Which pressure puts the Poisson's ratio of Mg2Si (antifluorite) at 0.192, allowing 0.002 either way? Runs with PBEsol in Quantum ESPRESSO provide the answer. The calculations could be run only at 0, 2, 4 and 6 GPa.

The first run, at 0 GPa, gives 0.175. The first result, from an end of the range, was too low. All remaining settings lie on one side of it. The next choice is 2 GPa. That run returns 0.192. The value falls within the tolerance. With two runs, the search is complete.